**Finding a crystal with a wanted effective hole mass among crystals that contain lithium**

The question here is which of 8 crystals that contain lithium has an effective hole mass of 0.39 mₑ, within 0.07 mₑ. We calculate the effective hole mass one candidate at a time, with LDA in VASP 6.6.1. The structures used here were relaxed beforehand with r2SCAN. The table below lists the band gap of each candidate, taken from earlier calculations.

| candidate | structure | band gap (eV) |
|---|---|---|
| NaLiY2S4 | Cm | 1.582 |
| Li2TaNbO6 | R3 | 3.487 |
| LiBiO3 | R-3 | 1.268 |
| LiGaSe2 | I-42d | 1.998 |
| LiNbO3 | R-3 | 3.923 |
| LiTaO3 | R-3 | 4.390 |
| NaLiY2Se4 | Cm | 1.252 |
| NaLiY2Te4 | Cm | 0.742 |

Earlier results for crystals that contain lithium show that those with a larger band gap mostly have a larger effective hole mass. This guides which candidate to try next.

To begin, we calculate LiBiO3 and obtain 2.84 mₑ. We need to come down, so we try NaLiY2Te4, whose band gap of 0.742 eV is smaller. The calculation gives 0.29 mₑ. That is too low, so we move to a crystal with a larger band gap: NaLiY2Se4, at 1.252 eV. It gives 0.38 mₑ. This crystal meets the target within the tolerance. The search took three runs in total.